Goal: among 13 crystals that contain aluminium, find one with a formation energy of -0.832 eV/atom, within 0.100 eV/atom. Formation energy is calculated one candidate at a time with SevenNet-l3i5 in SevenNet 0.13.0. Candidates with their known mean atomic mass:

| candidate | structure | mean atomic mass (u) |
|---|---|---|
| MnAl2Ni | P4/mmm | 41.9 |
| AlCu3 | Fm-3m | 54.4 |
| YAl3F12 | Im-3m | 24.9 |
| AlGa7N8 | F-43m | 39.2 |
| TiAl2PbO6 | P-3m1 | 40.5 |
| AlWS4 | Cmmm | 56.5 |
| Al3In5Sb5P3 | Pm | 84.8 |
| LiAl2Cd2 | P4/nmm | 57.1 |
| Al3Ga2InAs6 | Cm | 65.4 |
| Mg2Sc2AlGaO8 | Pm | 25.9 |
| Lu2AlGaB8 | Amm2 | 44.4 |
| SrLaAlO4 | I4mm | 45.4 |
| MgZnAl4Se8 | F-43m | 59.2 |

Earlier results for crystals that contain aluminium show that a higher mean atomic mass mostly comes with a higher formation energy. This guides the choice of candidate.

YAl3F12 is run first and gives -3.668 eV/atom.

This lies below the target. A crystal with a higher mean atomic mass is tried next: MgZnAl4Se8, at 59.2 u. The result is -0.879 eV/atom.

Match found after two runs: this is the crystal that was sought.